**Volume per atom of Co3PtSi3Ge (R3) as a function of biaxial strain in the (11-20) plane, and where it meets the target**

Using PET-OMat-S in UPET, I looked for the biaxial strain in the (11-20) plane that brings the volume per atom of Co3PtSi3Ge (R3) to 12.29 Å³, to within 0.01 Å³. Keep in mind that we can run it at -0.75, 0, +0.75 and +1.5 %, and at no other setting.

I started at 0 %, which gave 12.20 Å³. The value so far is too low. Since stretching a crystal usually gives it more volume, the next setting belongs on the side that corrects this, so I tried +1.5 %, which gives 12.39 Å³. A straight line through the last two runs reaches the target at about +0.71 %. The nearest setting available is +0.75 %, which gave 12.29 Å³. That meets the target within the tolerance, so there was no need to go further. In all, the search used three runs.